# Matching a required elastic constant C33 within crystals that contain gallium

The task is to find, among 13 crystals that contain gallium, one whose elastic constant C33 equals 228 GPa within 10 GPa. Each candidate is calculated in turn with MACE 0.3.16 at the MACE-MPA-0 level. Values of the formation energy are available for all candidates from earlier calculations. They are set out in the following table.

```
candidate   structure  formation energy (eV/atom)
Al3Ga2InN6       P31m                     −0.8748
GaBAsN           P3m1                     −0.1977
GaBiSbAs          R3m                      0.0621
Ga2SbP          P-4m2                     −0.2456
Ga2CuAgO4       P-6m2                     −1.4212
GaAuSe2           R3m                     −0.2729
Ba2GaSbO6      P4/mmm                     −2.2755
Ga8As4P3N         R3m                     −0.3045
AlGa4N5           I-4                     −0.7117
Ga2CuAuO4       P-6m2                     −1.3720
Ga4InSbP4         R3m                     −0.2872
AlGa4InSb6       P3m1                     −0.1503
La2GaInO6          R3                     −2.6237
```

The choice is guided by earlier results for crystals that contain gallium, in which the elastic constant C33 is mostly lower where the formation energy is higher. Starting with Al3Ga2InN6, the result is 352 GPa. Since the result is too high, a higher formation energy is required. The candidate GaBiSbAs (0.0621 eV/atom) gives 42 GPa. A straight line through the last two results puts the target at a formation energy of about −0.5000 eV/atom. Of the remaining candidates, Ga8As4P3N comes nearest (−0.3045 eV/atom) and gives 139 GPa. A straight line through the last two results puts the target at a formation energy of about −0.6409 eV/atom. Of the candidates left, AlGa4N5 comes nearest, at −0.7117 eV/atom. It gives 226 GPa. The crystal looked for is thus identified, its result matching the target of 228 GPa.